The aim is a crystal among 13 crystals of two elements whose phonon-limited resistivity at 300 K is 26.0 μΩ cm, within 0.4 μΩ cm. The phonon-limited resistivity at 300 K is obtained with PBEsol in the unnamed plane-wave code for one candidate after another. The table lists the Drude plasma energy of each candidate from earlier calculations.

| candidate | structure | Drude plasma energy (eV) |
|---|---|---|
| LaI | NiAs type | 2.98 |
| TaAl5 | R32 | 3.84 |
| NiSb | NiAs type | 6.36 |
| Al5Ag | Pmmm | 9.44 |
| In2Pt | I4/mcm | 6.55 |
| HfC | rock salt | 3.56 |
| TiMo | Cmmm | 7.20 |
| Ag3Sn | Cu3Au type | 8.00 |
| Li2F | CdI2 type | 4.44 |
| LiAg | WC type | 7.54 |
| Ta5W | Cmmm | 7.46 |
| NbAu3 | P4/mmm | 6.42 |
| In2Ag | P4/mmm | 7.35 |

Earlier data on crystals of two elements show that the phonon-limited resistivity at 300 K is mostly lower where the Drude plasma energy is higher. This holds for crystals of two elements and directs the search. TaAl5 comes first and gives a phonon-limited resistivity at 300 K of 13.2 μΩ cm. Too low, so the search moves to a lower Drude plasma energy. LaI, with 2.98 eV, gives 26.1 μΩ cm. The crystal matches the target of 26.0 μΩ cm. The search ends after two runs.